To identify which of 9 films with (110) faces had a maximum atomic spin moment of 3.2 μB within 0.1 μB, the candidates were calculated individually with PBE in Quantum ESPRESSO. The crystal structures had been relaxed beforehand with PBEsol.

Values of the density of states near the Fermi level for each candidate were available from earlier calculations and are listed in the following table.

```
candidate       crystal structure                     film  DOS within 0.2 eV of the Fermi level (states/eV per atom)
In2Fe3Rh5(110)                  –  10 Å, In at the surface                                                       0.66
FePt(110)                  P4/mmm                   11.4 Å                                                       0.80
CoPt2Mo(110)                    –   8 Å, Mo at the surface                                                       0.97
Co3PdPt2(110)                   –  11 Å, Pd at the surface                                                       1.28
NiRh4(110)                      –  13 Å, Ni at the surface                                                       1.56
CoNiRu2(110)                 Pmmm                    8.4 Å                                                       1.36
Fe(110)                       bcc                   11.8 Å                                                       1.03
Co5Pd2(110)                     –   9 Å, Pd at the surface                                                       1.08
Co(110)                       fcc                   11.0 Å                                                       1.14
```

Earlier results for films with (110) faces showed that those with a higher density of states near the Fermi level mostly had a smaller maximum atomic spin moment, and this guided the choice of candidates.

Starting with Co(110), the calculation gave 1.9 μB. To raise the result, a candidate with a lower density of states near the Fermi level was selected, namely FePt(110) (0.80 states/eV per atom). It gave 3.1 μB. The value agreed with the target of 3.2 μB, so this crystal was taken as the one sought.